The task is to find which of 9 crystals of two elements has a maximum zone-centre phonon frequency without LO shift of 122.39 cm⁻¹, within 10.00 cm⁻¹. For this, the maximum zone-centre phonon frequency without LO shift of one candidate after another is calculated with RPBE, using Quantum ESPRESSO. The following table lists the mean atomic mass of each candidate, which is already known.

<table>
<tr><th>candidate</th><th>structure</th><th>mean atomic mass (u)</th></tr>
<tr><td>NbN</td><td>rock salt</td><td>53.5</td></tr>
<tr><td>ZrN</td><td>rock salt</td><td>52.6</td></tr>
<tr><td>NbRu</td><td>CsCl type</td><td>97.0</td></tr>
<tr><td>TiN</td><td>rock salt</td><td>30.9</td></tr>
<tr><td>SiGe</td><td>zinc blende</td><td>50.4</td></tr>
<tr><td>WSi2</td><td>I4/mmm</td><td>80.0</td></tr>
<tr><td>SiC</td><td>zinc blende</td><td>20.0</td></tr>
<tr><td>InAs</td><td>zinc blende</td><td>94.9</td></tr>
<tr><td>SiSn</td><td>zinc blende</td><td>73.4</td></tr>
</table>

In earlier results for crystals of two elements, crystals with a higher mean atomic mass mostly showed a lower maximum zone-centre phonon frequency without LO shift. Candidates are therefore picked with this trend in mind.

First, NbN is calculated, and a value of 361.12 cm⁻¹ is found.

This result is too high, so a crystal with a higher mean atomic mass is chosen next: InAs, whose mean atomic mass is 94.9 u. It gives 192.78 cm⁻¹.

A higher mean atomic mass should bring the value down, so NbRu is chosen, with 97.0 u. Its result is 117.71 cm⁻¹.

The target, 122.39 cm⁻¹, is met within the tolerance, so the search ends with this crystal after three runs.